The objective was a band gap of 1.286 eV (tolerance 0.005 eV) for BiSbS3 (C2), adjusted through the biaxial strain in the (100) plane. Runs were done in VASP 6.6.1 with PBE. No runs could be made outside the settings 0, +1.2, +2.4 and +3.6 %.

The starting point was +1.2 %. The result was 1.266 eV. The result fell short of the target, and a single run did not show which way to go. A second run at +3.6 % gave 1.193 eV. By linear estimate from the two latest runs, the target lay near +0.5 %. The next run used 0 % and gave 1.285 eV. The tolerance was met, and the search ended here.

A complete log of the runs, in order of execution, follows.

| strain (%) | band gap (eV) |
|---|---|
| 1.2 | 1.266 |
| 3.6 | 1.193 |
| 0 | 1.285 |